The task: among 10 crystals that contain copper, find one with a Debye temperature of 329.06 K, within 5.00 K. Each candidate takes an EAM calculation in LAMMPS 22 Jul 2025, run one after another. Here is the mean nearest-neighbour distance of each candidate, as found in earlier calculations.

\begin{tabular}{lrr}
\hline
candidate & structure & mean nearest-neighbour distance (Å) \\
\hline
Al2CuAg & R3m & 2.74 \\
Fe2Ni4CuPt & P2/m & 2.51 \\
AlCuAg2 & C2/c & 2.76 \\
TiCu4Ag & F-43m & 2.59 \\
CoNi2Cu & P2/m & 2.50 \\
TaAl6Cu & P4/mmm & 2.80 \\
Co4Ni5Cu3 & Pmm2 & 2.51 \\
AlCuAg2 & P3m1 & 2.74 \\
Co3NiCu4 & Pm & 2.50 \\
CoCu3 & P6\_3/mmc & 2.53 \\
\hline
\end{tabular}

We can use a trend from earlier results: in crystals that contain copper, a larger mean nearest-neighbour distance usually comes with a lower Debye temperature. The first candidate is Fe2Ni4CuPt, with a Debye temperature of 350.02 K. This lies above the target. A crystal with a larger mean nearest-neighbour distance comes next, namely CoCu3 (2.53 Å), and the result is 360.68 K. The result for CoCu3 moved away from the target, against the rule of thumb, so mean nearest-neighbour distance is not all that counts. We continue the search. To come down, we choose TiCu4Ag, whose mean nearest-neighbour distance is larger, at 2.59 Å. Its result is 332.28 K. That is close enough to the target of 329.06 K, so this crystal is the answer.